Among 13 films that contain aluminium, which one has an ionisation energy of 5.752 eV, within 0.030 eV? To answer this, we calculate the ionisation energy with PBEsol in Quantum ESPRESSO 7.5, one candidate after another. Earlier calculations give the band gap for every candidate. The following table lists them.

<table>
<tr><th>candidate</th><th>crystal structure</th><th>film</th><th>band gap (eV)</th></tr>
<tr><td>Al3Ga2InN6(010)</td><td>Cm</td><td>4.8 Å</td><td>1.47</td></tr>
<tr><td>Al2GaAsP2(010)</td><td>Imm2</td><td>17.6 Å</td><td>0.86</td></tr>
<tr><td>AlGa2P3(11-20)</td><td>P3m1</td><td>3.9 Å</td><td>1.90</td></tr>
<tr><td>AlGa2In2P5(010)</td><td>Cm</td><td>4.0 Å</td><td>1.85</td></tr>
<tr><td>CaAl2Si2(11-20)</td><td>P-3m1</td><td>8.3 Å</td><td>0.35</td></tr>
<tr><td>Al3In2As4P(010)</td><td>Imm2</td><td>8.2 Å</td><td>0.92</td></tr>
<tr><td>Al2Ga4SbAsP4(11-20)</td><td>–</td><td>8 Å, As at the surface</td><td>0.93</td></tr>
<tr><td>Al5As3P2(100)</td><td>I-4m2</td><td>4.0 Å</td><td>1.90</td></tr>
<tr><td>Al2AsP(11-20)</td><td>R3m</td><td>11.8 Å</td><td>0.99</td></tr>
<tr><td>Al4GaP5(100)</td><td>I-4</td><td>13.0 Å</td><td>0.79</td></tr>
<tr><td>AlNO4(100)</td><td>P2_1</td><td>3.9 Å</td><td>5.13</td></tr>
<tr><td>AlInAg2Se4(100)</td><td>I-4</td><td>12.0 Å</td><td>0.48</td></tr>
<tr><td>AlCuTe2(11-20)</td><td>P3m1</td><td>6.4 Å</td><td>0.22</td></tr>
</table>

Earlier results for films that contain aluminium show a pattern. Those with a larger band gap mostly have a higher ionisation energy. This guides the choice of candidates. The search starts with Al3Ga2InN6(010), which gives 5.706 eV. The result lies below the target. We therefore turn to a crystal with a larger band gap: AlGa2P3(11-20), at 1.90 eV. Its value is 5.744 eV. The search is complete after two runs. This is the crystal sought.